The aim is to find the share of Te replaced by Se that brings the lattice parameter a of ZnCdTe2 (P-4m2) to 4.51 Å, within a tolerance of 0.02 Å. The calculations are carried out with PBE in VASP. Calculations could be carried out only at the following settings: 0, 25, 50, 75 and 100 %.

At 25 %, the result was 4.43 Å. The value falls short of the target, and one run alone does not indicate the direction. A second run at 75 % gave 4.28 Å. The result moved away from the target, so the setting was changed in the opposite direction, to 0 %. It gave 4.51 Å. This result falls within the accepted tolerance around the target of 4.51 Å. No further setting was tested.

For reference, all runs are collected in the following table in chronological order.

```
share replaced (%)	a (Å)
25	4.43
75	4.28
0	4.51
```